For CaCoAgAs2 (I-4m2), the biaxial strain in the (110) plane is adjusted until the density comes to 6.596 g/cm³, within 0.004 g/cm³. The density is calculated with PBEsol in VASP. Runs are available only at -2.25, -1.5, -0.75 and 0 %.

Starting at -2.25 %, the calculation gives 6.620 g/cm³.

The last result was too high. The next setting was chosen on the side indicated by a known effect. That effect is that stretching a crystal usually lowers its density. With -1.5 %, the value is 6.597 g/cm³.

The target of 6.596 g/cm³ is reached within the tolerance. The search ends here after two runs.